The aim is to find the strain along [0001] under uniaxial stress at which Ti3Co3Si2Ge (P-6) has a volume per atom of 12.96 Å³ to within 0.01 Å³, using r2SCAN in VASP. Calculations can only be run at the following settings: -1.5, 0, +1.5 and +3 %.

The first run, at +3 %, gives 13.11 Å³. Stretching a crystal usually gives it more volume, as is well established. With the value too high, the search moves to 0 % and obtains 12.96 Å³. This is close enough to 12.96 Å³, and the search ends after two runs.